We want to find, among 14 crystals of space group C2, a crystal whose effective electron mass is 0.478 mₑ, allowing 0.040 mₑ. The effective electron mass is calculated for one candidate after another with LDA in VASP.

Before choosing, we list the band gap of each candidate, which earlier calculations have already provided.

| candidate | band gap (eV) |
|---|---|
| Ga3AsP2O12 | 3.831 |
| SiGeSe2S2 | 1.454 |
| CsCdI2Br | 1.179 |
| Mg8S3O5 | 1.314 |
| In2Au2Se3S | 0.696 |
| Li2In2Se3S | 1.658 |
| V2CdHgO7 | 1.879 |
| SnSiO4 | 2.976 |
| BaSr2Zn3O6 | 2.350 |
| Si2SnO6 | 3.355 |
| Mg5CdTe6 | 0.330 |
| LaYTa2O8 | 3.978 |
| SiGe3O8 | 3.502 |
| Mg2ZnCd2HgTe6 | 0.932 |

In earlier results for crystals of space group C2, the band gap and the effective electron mass mostly rise together: a larger band gap tends to come with a larger effective electron mass. This informs which candidate we take. For Mg8S3O5, the first candidate, the effective electron mass is 0.317 mₑ. That is too low, so we turn to a crystal with a larger band gap: V2CdHgO7, whose band gap is 1.879 eV. It gives 1.350 mₑ. From a linear estimate based on the last two results, the target lies at a band gap of about 1.402 eV. The nearest remaining candidate, SiGeSe2S2 with 1.454 eV, gives 0.477 mₑ. The search is complete after three runs, since this crystal meets the requirement.